The question is at which biaxial strain in the (10-10) plane the mean nearest-neighbour distance of HfTiN2 (P-6m2) reaches 2.160 Å, within 0.002 Å. Calculations with PBEsol in VASP 6.6.1 provide the answer. Calculations are available only at -3, -2, -1 and 0 %, so the search is confined to these settings.

Starting at 0 %, the calculation gives 2.192 Å. Because stretching a crystal usually moves its atoms apart, a result that is too high points to the side of the range where -1 % lies, and the run at that setting gave 2.176 Å.

The straight line connecting the two latest results crosses the target at about -2.0 %, and the nearest available choice, -2 %, gives 2.160 Å. This is close enough to the target of 2.160 Å, and the search ended after three runs.